### Minimum optical phonon frequency of VB2 (P6/mmm) as a function of biaxial strain in the (0001) plane

Target: a minimum optical phonon frequency of 485.7 cm⁻¹ (within 1.0 cm⁻¹) for VB2 (P6/mmm). The biaxial strain in the (0001) plane is varied and each setting is calculated with r2SCAN in VASP 6.6.1. The answer is limited to the computed settings, which are -2.4, -1.6, -0.8 and 0 %.

The first run, at 0 %, gives 478.2 cm⁻¹. A value below the target at the end of the range leaves only one direction open. The run with -1.6 % comes next and gives 493.2 cm⁻¹. The last two results, joined by a straight line, point to about -0.80 %. At -0.8 %, the nearest setting, the result is 485.8 cm⁻¹. The setting -0.8 % meets the target, giving 485.8 cm⁻¹.